# Setting the mean nearest-neighbour distance of Mg2Si (antifluorite): a search over thickness of a film with (111) faces

At which thickness of a film with (111) faces does the mean nearest-neighbour distance of Mg2Si (antifluorite) reach 2.701 Å, within 0.001 Å? This is answered with PBEsol calculations in VASP. Runs are available only at 7.3, 11, 14.6 and 18.3 Å.

First run, at 18.3 Å: 2.715 Å. Run one sat at the edge of the available settings and came out too high. With one side left to search, 14.6 Å is next. Result: 2.710 Å.

Right direction, too short a step. The next run, at 11 Å, gives 2.701 Å. The result lies within tolerance. Total: three runs.

Complete run log, in sequence:

| thickness (Å) | mean nearest-neighbour distance (Å) |
|---|---|
| 18.3 | 2.715 |
| 14.6 | 2.710 |
| 11 | 2.701 |